**Screening films that contain strontium for a target minimum direct gap**

This workflow searches 10 films that contain strontium for a minimum direct gap of 3.955 eV, accepting results within 0.100 eV. Each candidate is calculated in turn with HSE06 in the unnamed code. The candidates and their mean nearest-neighbour distance, as found in earlier calculations, are as follows.

\begin{tabular}{lrrr}
\hline
candidate & crystal structure & film & mean nearest-neighbour distance (Å) \\
\hline
SrO2(100) & Cmcm & 7.7 Å & 1.801 \\
SrNiO3(10-10) & P6\_3mc & 9.3 Å & 1.984 \\
Sr2ZnAsP(110) & Cmc2\_1 & 16.3 Å & 2.660 \\
Ba2SrS3(001) & Immm & 13.2 Å & 3.033 \\
Sr2ScBiO6(11-20) & R-3 & 11.6 Å & 2.111 \\
Sr2MgSb2(100) & Cmc2\_1 & 9.5 Å & 2.984 \\
SrAlGaSe4(101) & P4/nbm & 4.8 Å & 2.486 \\
SrGeF6(110) & Fm-3m & 5.9 Å & 1.860 \\
Sr2NF(001) & Fd-3m & 7.9 Å & 2.546 \\
Sr5TeSe4(001) & I4/m & 12.6 Å & 3.113 \\
\hline
\end{tabular}

Earlier results for films that contain strontium show that those with a larger mean nearest-neighbour distance mostly have a smaller minimum direct gap, and this guides the choice of the next candidate. The search starts with Ba2SrS3(001). Its minimum direct gap comes out at 3.030 eV. Since the value is too low, Sr2ZnAsP(110) is tried next because of its smaller mean nearest-neighbour distance of 2.660 Å. Its result is 1.282 eV. Unexpectedly, Sr2ZnAsP(110) moves the result away from the target, indicating that more than the mean nearest-neighbour distance is at work. Further candidates are therefore calculated. As the value falls short of the target, a crystal with a smaller mean nearest-neighbour distance is chosen next. This is SrNiO3(10-10), at 1.984 Å, and the result is 3.407 eV. A linear estimate from the last two results suggests a mean nearest-neighbour distance of roughly 1.810 Å. The nearest remaining candidate is SrO2(100), at 1.801 Å, which yields 3.914 eV. With this result inside the tolerance, the crystal sought has been found.